The aim is to find, among 13 crystals of four elements, one whose maximum zone-centre phonon frequency without LO shift equals 462.7 cm⁻¹ within 10.0 cm⁻¹. Candidates are calculated one at a time with PET-MAD-S 1.6+D3(BJ), using UPET 0.3.1. Earlier calculations give the mean nearest-neighbour distance for every candidate, as listed in the following table.

| candidate | structure | mean nearest-neighbour distance (Å) |
|---|---|---|
| ZnAl2P2I2 | Fmm2 | 2.39 |
| Y2ScInN4 | R3m | 2.34 |
| BaCdCl2F2 | R-3m | 2.47 |
| Ti2BrN2Cl | Pmm2 | 2.17 |
| SnPbAsP | R3m | 2.59 |
| AlGaIn3Sb5 | Cm | 2.70 |
| MgZnAsI | P3m1 | 2.54 |
| As4Se3SI4 | Pm | 2.58 |
| Al4TeSe2S | P3m1 | 2.47 |
| BiAsTe2Se | R3m | 2.91 |
| BaHgCl2F2 | R-3m | 2.40 |
| Ga3In5Se6S2 | P3m1 | 2.54 |
| Mg2SiGeN4 | Pc | 1.85 |

For crystals of four elements, earlier results indicate that the maximum zone-centre phonon frequency without LO shift is mostly lower where the mean nearest-neighbour distance is larger. This trend guides the search.

The first candidate is MgZnAsI, with a calculated maximum zone-centre phonon frequency without LO shift of 365.0 cm⁻¹. Being below the target, the result calls for a smaller mean nearest-neighbour distance. The next candidate, BaHgCl2F2 at 2.40 Å, gives 335.2 cm⁻¹. Contrary to the rule of thumb, BaHgCl2F2 moved the result away from the target. The mean nearest-neighbour distance thus does not determine the outcome alone, and the search goes on. To raise the result, we select Ti2BrN2Cl, with a smaller mean nearest-neighbour distance of 2.17 Å. Its value is 645.2 cm⁻¹. Linear estimation from the last two results points to a mean nearest-neighbour distance of about 2.31 Å. We take Y2ScInN4, whose mean nearest-neighbour distance of 2.34 Å is the closest available, and obtain 621.1 cm⁻¹. The value is too high. We therefore turn to ZnAl2P2I2, whose mean nearest-neighbour distance is larger at 2.39 Å, and obtain 462.5 cm⁻¹. It is the crystal that was looked for, and the search ends here.